Goal: among 13 crystals of space group P3m1, find one whose mean nearest-neighbour distance is 2.62 Å within 0.03 Å. Calculations use PBE in GPAW 26.7.0, one crystal at a time. For all candidates, the mean atomic mass is known in advance:

| candidate | mean atomic mass (u) |
|---|---|
| HgZnTe2 | 130.3 |
| Cd6Se5S | 91.8 |
| Ge3Sn2Pb3 | 134.6 |
| Zr2Nb4C3N3 | 52.7 |
| Al2InAs3 | 65.6 |
| TaMoN2 | 76.2 |
| KTiTlF6 | 45.0 |
| NiPdTeSe | 92.9 |
| HfTiMoN3 | 60.7 |
| TaSnPbC | 129.7 |
| MgCdS2 | 50.2 |
| ZnInNiAs | 78.5 |
| CaGaSiH | 34.7 |

We use a trend from earlier results for crystals of space group P3m1: where the mean atomic mass is higher, the mean nearest-neighbour distance is mostly larger.

1. We calculate Zr2Nb4C3N3 first and get 2.23 Å.
2. The value is below the target. We move to a higher mean atomic mass and try NiPdTeSe (92.9 u), which gives 2.61 Å.

That is the crystal we were after. The search ends.